### Searching crystals of space group P-6m2 for a chosen density

To find which of 9 crystals of space group P-6m2 reaches a density of 4.5 g/cm³, to within 0.2 g/cm³, the candidates go through MACE-MPA-0 calculations in MACE one at a time.

For each candidate, the table below gives its mean atomic mass, which is known beforehand.

\begin{tabular}{lr}
\hline
candidate & mean atomic mass (u) \\
\hline
SrLa3As3S & 95.1 \\
InNi3Bi & 100.0 \\
HgSbTe2 & 144.4 \\
Na2NbAgO4 & 38.8 \\
TaVB2 & 63.4 \\
AlGaAg2O4 & 47.1 \\
In2Ni3Ag & 85.6 \\
MgIn2SnO6 & 46.9 \\
CdNi2Au2Ge & 116.1 \\
\hline
\end{tabular}

The search is guided by earlier results for crystals of space group P-6m2, in which a higher mean atomic mass usually came with a higher density.

The search starts with HgSbTe2, whose density turns out to be 6.3 g/cm³.

The value is above the target, so the next choice is CdNi2Au2Ge, with a lower mean atomic mass of 116.1 u, and it gives 12.3 g/cm³.

The value for CdNi2Au2Ge moves the wrong way, showing that more than mean atomic mass matters. The search carries on. Since the result is too high, the search turns to Na2NbAgO4, whose mean atomic mass is lower at 38.8 u. Its result is 4.4 g/cm³.

This crystal meets the target, and the search stops here.